Calculations with PBEsol (VASP) were run on one candidate after the other to find which of 16 crystals of space group P6/mmm that contain aluminium has a density of 3.111 g/cm³, with a tolerance of 0.200 g/cm³. The table that follows gives the mean atomic mass of each candidate, known in advance.

| candidate | mean atomic mass (u) |
|---|---|
| YAl3Ni2 | 47.87 |
| Sc2Zr2Al3 | 50.47 |
| AlB2 | 16.20 |
| SrAl2 | 47.19 |
| HfAl2 | 77.48 |
| HfAl3B8 | 28.83 |
| Sc2Ta2Al3 | 76.11 |
| LaTiAl4 | 49.12 |
| Li2LaAl3 | 38.96 |
| AlFe2 | 46.22 |
| Mg2AlB6 | 15.61 |
| YAl3Ru2 | 62.00 |
| SrEuAl6Ru4 | 67.15 |
| EuYAl6Ru4 | 67.25 |
| BaAl9Fe2 | 40.99 |
| TiAl6Co6 | 43.34 |

Since, for crystals of space group P6/mmm that contain aluminium, a higher mean atomic mass has mostly been found together with a higher density, this trend served as a guide for the choice. First in line is HfAl2, yielding 7.445 g/cm³. The value lies above the target. The search therefore moves to HfAl3B8, whose mean atomic mass of 28.83 u is lower, and obtains 5.445 g/cm³. Too high. A crystal with a lower mean atomic mass is chosen, Mg2AlB6 (15.61 u), and gives 2.855 g/cm³. A linear estimate from the last two results places the target near a mean atomic mass of 16.92 u, so AlB2, at 16.20 u the closest among those left, is calculated next. It yields 3.177 g/cm³. Hence this crystal is the one being looked for, and no further candidates need to be examined.